# Finding the thickness of a film with (100) faces at which KCdSb (P4/nmm) reaches a target minimum direct gap

In this protocol the thickness of a film with (100) faces is varied until the minimum direct gap of KCdSb (P4/nmm), calculated with PBEsol in VASP 6.6.1, matches 0.277 eV within 0.010 eV. Runs are available at 4.8, 9.6, 14.4 and 19.2 Å and at no other setting.

A first calculation at 14.4 Å gives a value of 0.394 eV. This value is too high, and since a single run does not show which way to go, a second run is made at 19.2 Å. It gives 0.271 eV. The result therefore agrees with the target of 0.277 eV within the tolerance, and no further runs are needed.